### Share of Te replaced by S as a handle on the mean nearest-neighbour distance of Cd2TeSe (R3m)

At which share of Te replaced by S does the mean nearest-neighbour distance of Cd2TeSe (R3m) reach 2.68 Å, to within 0.01 Å? We answer this with PET-OMAD-S calculations in UPET. The set of possible settings is limited to 0, 33.3, 66.7 and 100 %.

The search begins with a run at 100 %, which gives 2.55 Å. An extreme setting was used first, and the result was too low. The remaining candidates all lie on one side of it. Next is 66.7 %, with a result of 2.58 Å. We are closer, but not there yet. Going further, to 0 %, gives 2.68 Å. This meets the target of 2.68 Å within the tolerance, so no further runs are needed. In total the search took three runs.